# Finding the biaxial strain in the (010) plane that gives MnCoNi2 (Pmmm) a chosen density

The task is to find the biaxial strain in the (010) plane at which MnCoNi2 (Pmmm) has a density of 8.417 g/cm³, within 0.005 g/cm³. Calculations with MEAM, run in LAMMPS, provide the answer. The available runs cover 0, +0.5, +1 and +1.5 % and nothing in between.

At 0 %, the first calculation yields 8.482 g/cm³. So far the result is too high, and stretching a crystal usually lowers its density. That points the search toward +1 %, where the value becomes 8.416 g/cm³. The value meets the target of 8.417 g/cm³ within the tolerance. The search is complete after two runs.